At which share of Te replaced by Se does the mean nearest-neighbour distance of AgTe3 (Im-3m) come to 2.777 Å, within 0.010 Å? This is determined with PBE in GPAW. The accessible settings are limited to 0, 33.3, 66.7 and 100 %.

We start at 0 %, which gives 3.063 Å. The first run, at the limit of the available settings, gave too high a value. Only the settings on one side are left, and 33.3 % is tried next: 2.911 Å. A linear estimate from the last two runs puts the target at about 63 %. The nearest setting available is 66.7 %, which gives 2.828 Å. A straight line through the last two runs reaches the target at about 87 %. The nearest available setting, 100 %, gives 2.784 Å. This meets the target within tolerance, which ends the search.

The runs described above are summarized in the following table, in order of execution.

```
share replaced (%)  mean nearest-neighbour distance (Å)
0                                                 3.063
33.3                                              2.911
66.7                                              2.828
100                                               2.784
```